The question is which of 9 films that contain silicon has an ionisation energy of 4.61 eV, within 0.10 eV. The ionisation energy is calculated with PBE in CP2K, one candidate at a time. The crystal structures had been relaxed with r2SCAN before these calculations. Earlier calculations give the band gap for every candidate. The table lists them.

```json
[
  {"candidate": "SiGeO4(110)", "crystal structure": "I4_1md", "film": "8.6 Å", "band gap (eV)": 3.0},
  {"candidate": "Al2Si2O7(001)", "crystal structure": "C2/c", "film": "8.8 Å", "band gap (eV)": 4.7},
  {"candidate": "SiSn(10-10)", "crystal structure": "wurtzite", "film": "3.7 Å, H-capped", "band gap (eV)": 1.5},
  {"candidate": "SiGe(11-20)", "crystal structure": "P-6m2", "film": "9.8 Å, H-capped", "band gap (eV)": 1.3},
  {"candidate": "MgSiN2(11-20)", "crystal structure": "R-3m", "film": "4.2 Å", "band gap (eV)": 0.4},
  {"candidate": "Si2Ge3Sn(100)", "crystal structure": "I-4m2", "film": "8.1 Å, H-capped", "band gap (eV)": 0.9},
  {"candidate": "Si3Ge2Sn(11-20)", "crystal structure": "P3m1", "film": "6.0 Å, H-capped", "band gap (eV)": 1.5},
  {"candidate": "Si2GeSn(11-20)", "crystal structure": "P3m1", "film": "6.2 Å, H-capped", "band gap (eV)": 2.1},
  {"candidate": "Rb2SiF6(110)", "crystal structure": "Fm-3m", "film": "9.2 Å", "band gap (eV)": 6.6}
]
```

Earlier results cover films that contain silicon. Within this group, the ionisation energy is mostly higher when the band gap is larger. This trend guides the next choice.

Run 1: Si2Ge3Sn(100). Result: 4.40 eV.

Too low. The next pick is SiGe(11-20), whose band gap is larger, at 1.3 eV. It gives 4.64 eV.

This crystal matches the target of 4.61 eV. The search is complete after two runs.